The question is which of 11 crystals of four elements reaches a maximum zone-centre phonon frequency without LO shift of 816 cm⁻¹, give or take 20 cm⁻¹. Each candidate gets its own PBEsol calculation in the unnamed plane-wave code.

Earlier calculations give us the mean nearest-neighbour distance for each candidate, listed here:

```
candidate,structure,mean nearest-neighbour distance (Å)
Cu2HgSnS4,I-42m,2.3333
NbWSi2C4,P3m1,1.9325
BaPIO2,Cmcm,2.3200
SrCaAsI,Pmm2,2.9122
Zn5PbTe3Se3,P3m1,2.5516
AlGaInP3,P6_3mc,2.3911
Ca2SiGeO6,Fm-3m,1.9508
MgGaInO4,Imma,2.0247
Ba2VInO6,P4/mmm,2.1237
Al2GaInP4,P3m1,2.3847
AlGaBiN,Pmm2,2.1612
```

Looking at earlier results for crystals of four elements, we see that a larger mean nearest-neighbour distance usually comes with a lower maximum zone-centre phonon frequency without LO shift. That tells us where to look.

First up is MgGaInO4: 626 cm⁻¹. Since the result is below the target, we pick NbWSi2C4 with its smaller mean nearest-neighbour distance of 1.9325 Å. That gives 807 cm⁻¹. That matches the target of 816 cm⁻¹ within the tolerance, so this crystal is the one we wanted.